Selection of a crystal with a target density of states near the Fermi level from films that contain vanadium

Which of 13 films that contain vanadium has a density of states near the Fermi level of 0.811 states/eV per atom, within 0.020 states/eV per atom? The candidates are calculated one by one with PBE in VASP 6.6.1. The following table lists the mean nearest-neighbour distance of the candidates, taken from earlier calculations.

```
candidate         crystal structure    film  mean nearest-neighbour distance (Å)
TiVSi4(001)                    P2/c   4.1 Å                                 2.42
ZrVSi(001)                   P4/nmm  14.5 Å                                 2.60
VN(10-10)                 NiAs type   4.8 Å                                 1.98
VFe(110)                  CsCl type   6.1 Å                                 2.42
VWN2(10-10)                   P-3m1   7.3 Å                                 2.05
NbVP2(010)                     Imm2   8.2 Å                                 2.41
VPt4Mo(100)                    C2/m  16.8 Å                                 2.71
TaNb3V2N6(10-10)              P-62m   4.3 Å                                 2.04
VW2Si4Ge2(010)                 Fmmm  12.0 Å                                 2.57
VRuO4(010)                     Cmmm  13.3 Å                                 1.86
TaV(100)                       Cmmm   9.7 Å                                 2.63
HfVO4(010)                     Cmmm   6.7 Å                                 1.92
VCo2NiSi2(100)               Pmn2_1   7.3 Å                                 2.25
```

The choice is guided by earlier results for films that contain vanadium, in which those with a larger mean nearest-neighbour distance mostly also have a higher density of states near the Fermi level. The first crystal calculated is HfVO4(010), with the result 0.299 states/eV per atom. Since the value is too low, a candidate with a larger mean nearest-neighbour distance follows, namely TaV(100) with 2.63 Å. The calculation gives 1.079 states/eV per atom. A straight line through the last two results puts the target at a mean nearest-neighbour distance of about 2.39 Å. Of those left, NbVP2(010) comes nearest (2.41 Å), and it gives 0.818 states/eV per atom. This identifies the crystal sought, after three runs.